### Screening of crystals of space group Pmm2 that contain antimony for a target maximum zone-centre phonon frequency without LO shift

Among 16 crystals of space group Pmm2 that contain antimony, the aim was to find one with a maximum zone-centre phonon frequency without LO shift of 475.2 cm⁻¹, within 20.0 cm⁻¹. Each candidate was calculated separately with PBEsol in VASP.

Earlier calculations had given the volume per atom for each candidate, as shown in the following table.

| candidate | volume per atom (Å³) |
|---|---|
| GaSb3As3P | 23.448 |
| In4SbAsP2 | 28.253 |
| Al3GaSbAs3 | 24.390 |
| B4SbAsP2 | 13.490 |
| AlBSbN | 14.446 |
| Al2GaBSb4 | 26.060 |
| YGaSbP | 28.816 |
| GaIn3Sb3P | 30.670 |
| Al4Bi2SbP | 27.974 |
| Al2In2Sb3P | 29.291 |
| GaBSbAs | 20.293 |
| AlInSbN | 20.427 |
| GaIn3Sb2AsP | 29.095 |
| Ga2In2Sb3As | 29.939 |
| Ca3SbP | 33.669 |
| Al5GaSb6 | 29.219 |

Earlier results for crystals of space group Pmm2 that contain antimony showed that those with a larger volume per atom mostly had a lower maximum zone-centre phonon frequency without LO shift, and this was used to guide the choice of candidates.

The search began with AlInSbN. Its maximum zone-centre phonon frequency without LO shift came out as 728.0 cm⁻¹. This was too high, so a crystal with a larger volume per atom was chosen next: Al4Bi2SbP, whose volume per atom was 27.974 Å³. It gave 360.8 cm⁻¹. A linear estimate based on the last two results gave a volume per atom of about 25.623 Å³. The closest remaining candidate, Al2GaBSb4 at 26.060 Å³, gave 480.4 cm⁻¹. The result was within the tolerance, so this crystal was the one looked for.